# Locating the biaxial strain in the (001) plane at which SrScSi2Sn2 (Amm2) reaches a target mean nearest-neighbour distance

Using PET-OMat-S in UPET, we look for the biaxial strain in the (001) plane at which the mean nearest-neighbour distance of SrScSi2Sn2 (Amm2) equals 2.8946 Å to within 0.0008 Å. We can run the calculation at -1.5, -1, -0.5 and 0 %, and at no other setting.

Our starting point is 0 %, which gives 2.8996 Å. The result so far is too high, and stretching a crystal usually moves its atoms apart. On that basis the search continues with -1 %, which returns 2.8885 Å. Drawing a straight line through the last two results, we expect the target at about -0.45 %. The nearest setting we can use is -0.5 %, and it gives 2.8940 Å. That is close enough to the target of 2.8946 Å, and the search stops after three runs.

The table below lists all of the runs described above, in the order in which they were made.

<table>
<tr><th>strain (%)</th><th>mean nearest-neighbour distance (Å)</th></tr>
<tr><td>0</td><td>2.8996</td></tr>
<tr><td>-1</td><td>2.8885</td></tr>
<tr><td>-0.5</td><td>2.8940</td></tr>
</table>